What share of Pt replaced by Au gives VPt3 (I4/mmm) a maximum atomic spin moment of 1.411 μB, within 0.001 μB? r2SCAN calculations in the unnamed plane-wave code provide the answer. Calculations are available only at 0, 3.7, 6.67 and 16.67 %.

A first run at 3.7 % yields 1.407 μB.

Too low, but a single run gives no direction. A second run at 6.67 % gives 1.414 μB. The target of 1.411 μB falls between the results for the adjacent settings 3.7 % and 6.67 %, and neither is within the tolerance. Interpolation gives about 5.4 %. Of the settings available, 6.67 % is closest, with 1.414 μB.